Searching among crystals that contain bismuth for a given formation energy

Using PBEsol in the unnamed plane-wave code, we calculate the formation energy of one candidate after another from 10 crystals that contain bismuth until one comes within 0.060 eV/atom of -0.263 eV/atom. For each candidate, the volume per atom is already known from previous calculations. These values are collected below.

```
candidate     structure  volume per atom (Å³)
Li2BiPO6             R3                10.273
CuPd3Sn2Bi2        Pmm2                20.659
Li3Bi             Fm-3m                18.395
Al2BiP             P3m1                25.654
Na3Bi             Fm-3m                27.456
Ag2Bi2SeS3         R-3m                21.935
Bi8Te3SeO8         C2/m                19.478
In2Co3Pd3Bi2       Pmm2                17.690
Ba2TaBiO6        P4/mmm                15.619
MnBiO3               R3                11.875
```

Earlier results for crystals that contain bismuth show that those with a larger volume per atom mostly have a higher formation energy. This guides the choice of the next candidate.

We start with MnBiO3. Its formation energy is -1.449 eV/atom.

As the result lies below the target, the next choice is Bi8Te3SeO8, with a larger volume per atom of 19.478 Å³. It gives -0.961 eV/atom.

The result is below the target. We therefore move to a larger volume per atom and take Ag2Bi2SeS3 (21.935 Å³), which gives -0.260 eV/atom.

Since this agrees with -0.263 eV/atom, the crystal sought has been found, after three runs.